The density of BaSrScNbO6 (P4/nmm) is to be brought to 5.53 g/cm³, within 0.01 g/cm³. The required strain along [110] under uniaxial stress is found by runs with PBE, done in VASP. The runs are limited to -3.6, -2.4, -1.2 and 0 %.

At -2.4 %, a first value of 5.50 g/cm³ is obtained. The present value is too low. The side to search is set by a known relation: stretching a crystal usually lowers its density. Accordingly -3.6 % is used. It yields 5.53 g/cm³. This is within the tolerance, and the search ends.